Screening crystals that contain selenium by density

Among 10 crystals that contain selenium, we look for one with a density of 4.845 g/cm³, to within 0.200 g/cm³. Candidates are calculated one after another with r2SCAN in VASP.

The table below lists the mean atomic mass of every candidate, known beforehand.

```json
[
  {"candidate": "Tl3Se3N (R3m)", "mean atomic mass (u)": 123.4},
  {"candidate": "ZnCd2SeS2 (Imm2)", "mean atomic mass (u)": 72.2},
  {"candidate": "GaInSe2 (P4/mmm)", "mean atomic mass (u)": 85.6},
  {"candidate": "Cd4Te2SeS (Pmm2)", "mean atomic mass (u)": 102.0},
  {"candidate": "Sc2GaInSe6 (R3)", "mean atomic mass (u)": 74.8},
  {"candidate": "Cd6Te5Se (Cmmm)", "mean atomic mass (u)": 116.0},
  {"candidate": "ZrHfSi2Se8 (C222)", "mean atomic mass (u)": 79.8},
  {"candidate": "LaScB2Se6 (R-3)", "mean atomic mass (u)": 67.9},
  {"candidate": "Au4TeSe5 (I4/m)", "mean atomic mass (u)": 131.0},
  {"candidate": "AgAu3Se2 (R-3m)", "mean atomic mass (u)": 142.8}
]
```

For crystals that contain selenium, earlier results link mean atomic mass and density: where the mean atomic mass is higher, the density is mostly higher. This trend guides the choice.

1. The first candidate is LaScB2Se6, with a density of 4.419 g/cm³.
2. This is too low, so the next candidate has a higher mean atomic mass: Sc2GaInSe6, at 74.8 u. It gives 5.135 g/cm³.
3. The linear estimate from the last two results places the target near a mean atomic mass of 72.0 u. The closest candidate left is ZnCd2SeS2 (72.2 u), which yields 4.909 g/cm³.

The match is within the tolerance, so the search over crystals is complete.